At which pressure does the bulk modulus of ZnTe (zinc blende) reach 68.8 GPa within 0.9 GPa? Determined by calculations with PBEsol in Quantum ESPRESSO. Runs are possible only at 0, 1, 2, 3 and 4 GPa.

The first run, at 0 GPa, gives 52.0 GPa.

2 GPa is tried next, as the first run, made at the outermost setting, came out too low and left settings on one side only. Result: 60.6 GPa.

By a straight line through the last two runs, the target lies at about 3.9 GPa. Run at 4 GPa, the nearest available: 69.0 GPa.

The search is complete after three runs, as this result lies within tolerance.